Finding the share of Mn replaced by Re that gives Mn3CdGe2 (P6/mmm) the wanted maximum atomic spin moment

Goal: the share of Mn replaced by Re that brings the maximum atomic spin moment of Mn3CdGe2 (P6/mmm) to 3.696 μB, within 0.020 μB. Each run is a calculation with r2SCAN in the unnamed code. The setup allows runs at 0, 33.3, 50 and 83.3 %, with no settings in between or beyond these.

At 0 % the result is 3.293 μB. The starting point was the extreme setting, and the value it produced was too low. Because no setting lies further out, the remaining candidates are all on one side. Running 33.3 % gives 3.590 μB. The straight line through the two latest points crosses the target at roughly 45 %. At 50 %, the nearest setting, the value is 3.606 μB. The value changed the right way but not enough, so I go on to 83.3 %, which gives 3.696 μB. With this result inside the tolerance, the search is complete after four runs.